For SiO2 (P6_3/mmc), the question is which share of Si replaced by Ge gives a lattice parameter a of 5.29 Å within 0.02 Å. Each run is a PBE calculation in Quantum ESPRESSO 7.5. The entries for this crystal cover 0, 25, 50, 75 and 100 % and no other settings.

The search begins at 50 % with a result of 5.47 Å. This is too high, and one run does not show which way to go, so a second run is made at 25 %. It gives 5.37 Å. A linear estimate through the last two points gives about 5 %, so the next run is at 0 %. It yields 5.28 Å. This value is close enough to 5.29 Å, so no further runs are needed. Total: three runs.